### Exercise: adjusting the pressure to set the band gap of Zn4TeS3 (Cm)

Using CP2K 2026.2 with PBE+D3(BJ), we search for the pressure at which the band gap of Zn4TeS3 (Cm) equals 0.96 eV within 0.01 eV. The set of available settings is limited to 0, 4, 6 and 8 GPa.

We start at 8 GPa, which gives 1.06 eV. At the extreme setting the value is too high. With no setting further out to try, the search has to continue on the opposite side, and 4 GPa is the next candidate. Its result is 0.96 eV. This is within the tolerance, so the search stops here.